At which biaxial strain in the (001) plane does the mean nearest-neighbour distance of MnN (I-4m2) reach 1.866 Å, within 0.001 Å? This is answered with PBE calculations in VASP. Runs are available only at -1.5, -0.75, 0, +0.75 and +1.5 %.

The search begins at 0 %, with a result of 1.863 Å.

The last result was too low. Given that stretching a crystal usually moves its atoms apart, +1.5 % is chosen next. It yields 1.869 Å.

A straight line through the last two runs reaches the target at about +0.75 %. The nearest available setting, +0.75 %, gives 1.866 Å.

The run at +0.75 % meets the target of 1.866 Å with 1.866 Å, after three runs.